## Tuning the band gap of ZrHf3O8 (I-42m) by means of the share of Hf replaced by Sn

The aim here is to find the share of Hf replaced by Sn at which ZrHf3O8 (I-42m) has a band gap of 1.730 eV, within 0.100 eV, using PBE calculations in GPAW 26.7.0. Calculations can be carried out only at 0, 33.3, 66.7 and 100 %, so any answer is restricted to these settings.

The search begins with a run at 33.3 %. The result is 3.668 eV. The value is above the target. With only one point, the direction is not yet known, so the next run is at 66.7 %, giving 3.056 eV.

The last step went the right way but not far enough, so the next run is at 100 %. It gives 1.782 eV. As this falls within the tolerance, the search is complete after three runs.

A complete list of the runs, in chronological order, is given below.

| share replaced (%) | band gap (eV) |
|---|---|
| 33.3 | 3.668 |
| 66.7 | 3.056 |
| 100 | 1.782 |